Calculations with LDA in GPAW are used to find the pressure at which the mean nearest-neighbour distance of CoSi (P2_13) is 2.2770 Å, within 0.0005 Å. Within the present scheme, calculations are possible exclusively at 0, 1.5, 3 and 4.5 GPa.

A first calculation at 0 GPa gives 2.2873 Å. The current value is too high. It is known that pressure usually brings the atoms closer together. The search therefore moves to 3 GPa, which yields 2.2804 Å. A straight line through the last two runs reaches the target at about 4.5 GPa. The nearest available setting, 4.5 GPa, gives 2.2769 Å. The target, 2.2770 Å, is thus reached within the tolerance after three runs.